Task: find which of 8 crystals that contain phosphorus has a volume per atom of 24.6 Å³, within 0.3 Å³. The volume per atom is calculated for one candidate at a time, with PET-OMat-S in UPET. The mean atomic mass of each candidate is already known:

```
candidate       structure  mean atomic mass (u)
AlIn2AsP2           I-4m2                  65.6
In2AsP             Pmc2_1                  83.9
Al2Ga6AsP7           P3m1                  47.8
B5SbAs3P              R3m                  43.2
Cd2P3Cl              C2/c                  58.9
Sr2InPS6             Pmm2                  51.3
Al4InAs2P3            R3m                  46.6
In12Bi2SbAs3P6         P1                  97.0
```

Earlier results on crystals that contain phosphorus are used here. In that group, the volume per atom is mostly larger where the mean atomic mass is higher. First candidate: AlIn2AsP2. Its volume per atom is 25.3 Å³. The result is above target. We move to a lower mean atomic mass and pick Sr2InPS6 (51.3 u). Result: 24.7 Å³. The target was 24.6 Å³. This crystal meets it, so the search stops.